Finding a crystal with a given band gap among crystals that contain aluminium

The task is to find which of 15 crystals that contain aluminium has a band gap of 3.5 eV, within 0.1 eV. For this, the band gap of one candidate after another is calculated with B3LYP, using VASP 6.6.1. Before these calculations, the crystal structures had been relaxed with PBEsol.

The table below gives the known mean atomic mass of all candidates.

| candidate | structure | mean atomic mass (u) |
|---|---|---|
| AlGaAsP | Pmm2 | 50.65 |
| MgAlSe2I | P2/m | 67.23 |
| AlIn3O6 | R3 | 46.74 |
| Al5In3Sb2As2P4 | Cm | 62.29 |
| Al4AsP3 | P-43m | 34.47 |
| AlGaO3 | R3m | 28.94 |
| AlGaBi2O6 | R3 | 61.07 |
| Ta3Al3N8 | Pm | 52.56 |
| Al3Tl3SbAs2P3 | P31m | 88.22 |
| Al4SbAsP2 | Pm | 45.82 |
| La2ScAlO6 | Fm-3m | 44.58 |
| AlInAsP | Pm | 61.92 |
| AlAs | Pa-3 | 50.95 |
| Al2InN3 | I-4m2 | 35.13 |
| Al3InN4 | Cm | 31.47 |

From earlier results it is known that, for crystals that contain aluminium, the band gap is mostly smaller when the mean atomic mass is higher. This rule, which is limited to crystals that contain aluminium, is followed here.

The calculation is first made for Al5In3Sb2As2P4, giving 1.7 eV. A lower mean atomic mass should bring the value up, so La2ScAlO6 is chosen, with 44.58 u. Its result is 5.1 eV. If a straight line is drawn through the last two results, the target is expected at a mean atomic mass of about 52.91 u. The closest candidate left is Ta3Al3N8 (52.56 u), for which 3.5 eV is obtained. With this crystal the target is reached, so no further candidates need to be calculated.